# Which of the crystals with the half-Heusler structure has the wanted maximum zone-centre phonon frequency without LO shift

The aim is to find, among 9 crystals with the half-Heusler structure, one whose maximum zone-centre phonon frequency without LO shift comes to 252 cm⁻¹, within 4 cm⁻¹. I ran PET-OMAD-S in UPET 0.3.1 for one candidate at a time. I already had the mean atomic mass of each candidate. The list follows.

| candidate | mean atomic mass (u) |
|---|---|
| NbRuSb | 105.25 |
| YZnPb | 120.50 |
| TiNiSb | 76.11 |
| MgInGe | 70.58 |
| LiGaGe | 49.76 |
| AlCuIr | 94.25 |
| NaAlGe | 40.87 |
| HfNiSn | 118.63 |
| LiHgP | 79.50 |

Earlier results show that, among crystals with the half-Heusler structure, a higher mean atomic mass mostly goes with a lower maximum zone-centre phonon frequency without LO shift. This guided which candidate I tried next.

First I calculated TiNiSb and got 232 cm⁻¹. Since the result was too low, the next candidate needed a lower mean atomic mass. I chose MgInGe, with 70.58 u, and got 173 cm⁻¹. With MgInGe the value moved away from the target, which the rule of thumb did not predict. The mean atomic mass is not the whole story, and I continued. Since the result was too low, the next candidate needed a lower mean atomic mass. I chose NaAlGe, with 40.87 u, and got 254 cm⁻¹. The value is close enough to 252 cm⁻¹, so this crystal is the one I wanted, found after three runs.